## Finding a crystal with a set volume per atom among crystals of three elements

Among 9 crystals of three elements, we looked for a volume per atom of 13.5 Å³ to within 0.6 Å³, calculating one candidate at a time with PET-OMat-S in UPET.

For each candidate, the mean atomic mass was known beforehand:

| candidate | structure | mean atomic mass (u) |
|---|---|---|
| Ti3TaN4 | P-3m1 | 48 |
| KDyS2 | R-3m | 66 |
| Ga2TeS | Fmmm | 75 |
| VNiPt | C2/c | 102 |
| Ti3Co2Si3 | Cmcm | 43 |
| NbMnB4 | Pmmm | 32 |
| ScGa5N6 | P-4m2 | 40 |
| Co10NiIr | P3m1 | 70 |
| Ta2CoMo | Heusler | 129 |

Earlier results had shown that, for crystals of three elements, the mean atomic mass and volume per atom mostly rise together, a higher mean atomic mass going with a larger volume per atom. This informed the choice. The search began with Ga2TeS. Its volume per atom was 25.9 Å³. The value was above the target. We moved to a lower mean atomic mass and took NbMnB4 (32 u), which gave 8.7 Å³. Joining the last two results by a straight line gave a mean atomic mass of about 44 u. We took Ti3Co2Si3, the nearest remaining candidate at 43 u, and got 13.6 Å³. So this was the crystal in question, found after three runs.